### Searching crystals that contain calcium for a set effective hole mass

Among 10 crystals that contain calcium, the aim was an effective hole mass of 1.104 mₑ to within 0.200 mₑ. Each candidate was calculated in turn with r2SCAN in GPAW. Structural relaxation had been done separately, with PBEsol.

The table below lists the minimum direct gap of each candidate from earlier calculations.

| candidate | structure | minimum direct gap (eV) |
|---|---|---|
| CaCl2 | Pnnm | 6.049 |
| CaY2Se4 | spinel | 2.549 |
| CaF2 | Pnnm | 7.623 |
| CaCrO4 | I4_1/amd | 2.530 |
| CaZnC2O6 | R-3 | 5.648 |
| CaTa2O6 | P4_2/mnm | 3.148 |
| CaGaInTe4 | I-4 | 1.095 |
| CaI2 | Pnnm | 3.898 |
| Ca4Te3Se | Pm-3m | 1.976 |
| CaBr2 | Pnnm | 5.163 |

Earlier results for crystals that contain calcium showed that those with a larger minimum direct gap mostly had a larger effective hole mass, and this guided the choice.

The first candidate was CaZnC2O6, with an effective hole mass of 2.262 mₑ. This was too high, so the next candidate had a smaller minimum direct gap: CaI2, at 3.898 eV. It gave 0.708 mₑ. Since the result was too low, we chose CaBr2, with a larger minimum direct gap of 5.163 eV. It gave 0.984 mₑ. This was the crystal being looked for, and the search ended there.